### A crystal with a chosen band gap among crystals that contain selenium

Among 11 crystals that contain selenium, we look for a crystal whose band gap equals 3.657 eV within 0.090 eV. Each candidate is calculated in turn with PBEsol in VASP.

Each candidate's mean atomic mass, known in advance, appears in the table below.

```
candidate    structure  mean atomic mass (u)
Mg10TeSe8S          Cm                  51.7
Sr2SeSO6            Pm                  38.2
LiMo6Se8           R-3                  81.0
K6SeS2          I4/mmm                  42.0
Be4CdSe4S         Imm2                  49.6
Al2GaInSe5S         Pm                  66.5
Mg3TeSe2         P-3m1                  59.7
Y3BiSe4          Pm-3m                  98.9
Ge5Se4S           Immm                  71.1
CdSn2Pb3Se6       Cmmm                 120.4
Ge4TeSe4S3        P3m1                  69.2
```

We rely on earlier results for crystals that contain selenium, in which a higher mean atomic mass mostly accompanies a smaller band gap, to select among the candidates. Starting with CdSn2Pb3Se6, we find a band gap of 0.000 eV. Since the result is too low, the next candidate has a lower mean atomic mass. For Be4CdSe4S (49.6 u), we obtain 2.216 eV. The value falls short of the target, and we choose Sr2SeSO6, whose mean atomic mass is lower at 38.2 u. It gives 3.719 eV. This crystal is the one sought, and the search ends.